**A crystal with the wanted minimum direct gap among crystals of space group R3m**

Using GPAW 26.7.0 with LDA, candidates among 11 crystals of space group R3m are calculated one by one until one has a minimum direct gap of 2.1 eV, within 0.1 eV. Earlier calculations give the volume per atom of each candidate:

```
candidate  volume per atom (Å³)
Al2AsP                    21.20
Al2SbP                    23.98
BaTiO3                    12.39
AlCdPS                    21.57
MgPbSeS                   22.19
SrHfO3                    13.52
BiSbTeSe2                 27.83
ZnBeS2                    16.18
MgCdTe2                   32.42
InTe                      33.30
Hf2GeN4                   11.92
```

For crystals of space group R3m, earlier results link a larger volume per atom with a smaller minimum direct gap in most cases. Candidates are picked with this in mind. First candidate: BaTiO3, with a minimum direct gap of 2.4 eV. To bring the value down, SrHfO3 is chosen (volume per atom 13.52 Å³, larger). Result: 4.0 eV. The result for SrHfO3 moved away from the target, against the rule of thumb. So the volume per atom is not all that counts. Since the value is too high, a crystal with a larger volume per atom is chosen next. This is Al2SbP, with 23.98 Å³, and it gives 0.5 eV. The last two results, joined by a straight line, point to a volume per atom of about 19.20 Å³. Taking Al2AsP, at 21.20 Å³, gives 2.1 eV. That matches. Search done after four runs.